At which share of Si replaced by Ga does the lattice parameter a of W3Si4Ge2 (C2/m) come to 12.1651 Å, within 0.0040 Å? PBEsol calculations in the unnamed plane-wave code were used to find out. The available runs covered 0, 6.25, 12.5 and 25 %, and nothing in between or beyond.

The search started at 0 %, which gave 12.1273 Å. The search started from an end setting, where the value was found to be too low. This left settings on one side only. 12.5 % followed and yielded 12.1656 Å. The result met the target of 12.1651 Å within the tolerance, so no further runs were made. Interpolated between the runs, exactly 12.1651 Å would have been reached at about 12.34 %.